# On the elastic constant C33 of crystals of three elements and the search for a target value

The aim is to find, among 14 crystals of three elements, a crystal whose elastic constant C33 equals 94 GPa to within 8 GPa. Candidates are evaluated successively by PBE calculations with CP2K.

The mean nearest-neighbour distance of each candidate, known from earlier calculations, is listed below.

```json
[
  {"candidate": "Rb2Zr2O5", "structure": "P4/mmm", "mean nearest-neighbour distance (Å)": 2.2635},
  {"candidate": "Bi2TeO2", "structure": "I4/mmm", "mean nearest-neighbour distance (Å)": 2.6023},
  {"candidate": "ZrCdN2", "structure": "R-3m", "mean nearest-neighbour distance (Å)": 2.3115},
  {"candidate": "BPO4", "structure": "I-4", "mean nearest-neighbour distance (Å)": 1.4899},
  {"candidate": "Cs6I4O", "structure": "R-3c", "mean nearest-neighbour distance (Å)": 3.3356},
  {"candidate": "ZrSeO", "structure": "P4/nmm", "mean nearest-neighbour distance (Å)": 2.4492},
  {"candidate": "LiPbN", "structure": "P4_2/mmc", "mean nearest-neighbour distance (Å)": 2.1616},
  {"candidate": "LiSbS2", "structure": "R-3m", "mean nearest-neighbour distance (Å)": 2.7370},
  {"candidate": "LiAsSe2", "structure": "R-3m", "mean nearest-neighbour distance (Å)": 2.7449},
  {"candidate": "Si2Ge3Sn", "structure": "P3m1", "mean nearest-neighbour distance (Å)": 2.4669},
  {"candidate": "ZnSiN2", "structure": "R3m", "mean nearest-neighbour distance (Å)": 1.7914},
  {"candidate": "AlInO3", "structure": "R3c", "mean nearest-neighbour distance (Å)": 1.9557},
  {"candidate": "LiInSe", "structure": "P4/mmm", "mean nearest-neighbour distance (Å)": 2.6915},
  {"candidate": "PdIrGe", "structure": "P4/nmm", "mean nearest-neighbour distance (Å)": 2.4575}
]
```

Among crystals of three elements, previous calculations indicate that a larger mean nearest-neighbour distance generally accompanies a lower elastic constant C33, and the selection is made accordingly. We begin with LiSbS2, for which the elastic constant C33 comes out as 67 GPa. The result being too low, the search proceeds to Bi2TeO2, whose mean nearest-neighbour distance of 2.6023 Å is smaller. It returns 92 GPa. With this result, the desired crystal has been found after two runs in total.